## Searching among crystals that contain zinc for a wanted electronic permittivity

Which of 13 crystals that contain zinc has an electronic permittivity of 2.74, within 0.20? To find out, I calculated the electronic permittivity for one candidate at a time. I used r2SCAN in the unnamed plane-wave code. For each candidate, the band gap is already known from earlier work. The table shows these values.

\begin{tabular}{lrr}
\hline
candidate & structure & band gap (eV) \\
\hline
Zn2AlAgSO3 & Cm & 0.99 \\
MgZn3F8 & Immm & 4.90 \\
ZnSe & zinc blende & 1.87 \\
ZnTe & P6\_3mc & 1.79 \\
Zn2AlAgS4 & I-42m & 2.42 \\
Mg3ZnO4 & Pm-3m & 3.05 \\
Zn2TeSe & I-42d & 1.73 \\
CsZnF3 & cubic perovskite & 4.62 \\
Zn2AlAgSeS3 & Cm & 2.22 \\
ZnCd2C3N6 & C2/m & 2.73 \\
Zn2SeS & I-42d & 2.24 \\
MgZnSeS & Cc & 2.92 \\
Mg2Zn2CdSe5 & Imm2 & 2.00 \\
\hline
\end{tabular}

Earlier results for crystals that contain zinc show a trend. Those with a larger band gap mostly have a lower electronic permittivity. We use this to guide the choice.

1. The first candidate is Zn2AlAgSO3. Its electronic permittivity comes out as 4.76.
2. This is too high. The next choice is Zn2SeS, which has a larger band gap of 2.24 eV. Its result is 5.91.
3. With Zn2SeS, the search moved in the wrong direction. This goes against the rule of thumb. Other things besides the band gap must matter. The next step follows. Since the value is too high, the search moves to a larger band gap. The next candidate is CsZnF3, with 4.62 eV. It gives 2.64.

The result lies within the tolerance. This crystal is the answer, found after three runs.